Among 10 crystals of space group P4mm that contain platinum, one with a net spin moment per atom of 0.4 μB is sought. The tolerance is 0.1 μB. Candidates are calculated one after the other with PBEsol in FLEUR MaX-R8.1. The table below shows the density of states near the Fermi level for each candidate. These values come from earlier calculations.

```
candidate,DOS within 0.2 eV of the Fermi level (states/eV per atom)
MnFeCo3Pt3,1.1
Ni3PdPt4,1.5
FeNi3Pt4,1.2
MnFe6PdPt2,0.9
Fe2Ni3Pt3,0.9
MnFeNiPt,0.8
Mn2Ni3Pt3,1.0
CoNi3Pt4,1.3
Ni3Pd2Pt3,1.6
Fe6CoNi2Pt,0.9
```

Earlier results for crystals of space group P4mm that contain platinum show a trend. Those with a higher density of states near the Fermi level mostly have a smaller net spin moment per atom. This guides the choice. The rule applies only to crystals of space group P4mm that contain platinum.

1. A first calculation for MnFe6PdPt2 gives 1.7 μB.
2. This lies above the target. The search moves to a higher density of states near the Fermi level. The candidate is Ni3PdPt4 (1.5 states/eV per atom), and it gives 0.4 μB.

That is the crystal looked for. No further candidates are needed.